Search over biaxial strain in the (11-20) plane for MgZnO2 (P3m1). Goal: volume per atom = 12.67 Å³ within 0.02 Å³. Runs: MACE-MPA-0, MACE 0.3.16. Runs are available only at 0, +1, +2 and +3 %.

Initial setting +1 %, result 12.39 Å³. The result is too low, and stretching a crystal usually gives it more volume. That points to +3 %, which was run next and gives 12.67 Å³. This is within the tolerance around the target of 12.67 Å³, so the search ends here after two runs.